# A search among crystals of space group Cmmm for a given formation energy

A formation energy of -0.89 eV/atom, within 0.07 eV/atom, is to be found among 11 crystals of space group Cmmm. Calculations with PBEsol in SIESTA are carried out for one candidate at a time.

For all candidates the mean atomic mass is known in advance. The values are given in the following table.

```
candidate     mean atomic mass (u)
MoSO                            48
Ti3Nb2WN6                       50
TiMo3                           84
Sc4GaInBi2N8                    56
Ag3Rh                          107
VFeO4                           28
Ni3PtGe4                        83
TiTa3C4                         80
CoCu                            61
ZrRu3N4                         56
TiNb                            70
```

The selection makes use of the observation, from earlier results for crystals of space group Cmmm, that a higher mean atomic mass is mostly accompanied by a higher formation energy.

The first candidate is Ti3Nb2WN6, for which a formation energy of -1.58 eV/atom is obtained. The value is too low. The next candidate is therefore TiNb, whose mean atomic mass is higher, at 70 u, and for which 0.03 eV/atom is obtained. If the last two results are joined by a straight line, the target corresponds to a mean atomic mass of about 59 u. Among the remaining crystals, CoCu, at 61 u, lies nearest. It yields 0.14 eV/atom. For CoCu, the result departs from the target instead of approaching it. The mean atomic mass therefore cannot be the sole guide, and the search goes on. To lower the result, a crystal with a lower mean atomic mass is required, and Sc4GaInBi2N8, with 56 u, is selected. It gives -0.88 eV/atom. The target of -0.89 eV/atom is met within the tolerance, and the search among the crystals ends here.